For 14 crystals of space group R3m, the task is to find one whose volume per atom equals 22.1 Å³ within 0.7 Å³, by calculating the volume per atom of single candidates in VASP with PBEsol. The mean atomic mass is known for all candidates, as shown in the table.

```
candidate   mean atomic mass (u)
Ga2AsP                      61.3
Cr2Pt2SnSb                 122.4
LiAlTe2                     72.3
TiVSi                       42.3
GaCuSeO                     57.1
Ga5SbAs4                    77.0
AuSbAsCl                   107.3
MgPb4TeSe4                 129.7
GaIn6SbAs6                  95.0
SbTe3                      126.1
Mg2Zn5O7                    34.8
VGe2B                       51.8
LiInTe2                     94.2
Zn3PbS4                     66.4
```

Earlier results for crystals of space group R3m show that those with a higher mean atomic mass mostly have a larger volume per atom. This is used to guide the choice of candidates. A first calculation for LiAlTe2 gave a volume per atom of 29.2 Å³. Since the value was above the target, Mg2Zn5O7 was tried next, with a lower mean atomic mass of 34.8 u. The result was 11.9 Å³. A linear estimate from the last two points places the target near a mean atomic mass of 56.9 u. The closest remaining candidate is GaCuSeO, at 57.1 u, which yielded 16.1 Å³. To bring the value up, the next pick had a higher mean atomic mass. It was Zn3PbS4, whose mean atomic mass was 66.4 u, and the result was 22.1 Å³. The result lies within the tolerance, and the crystal is taken as the one that was looked for.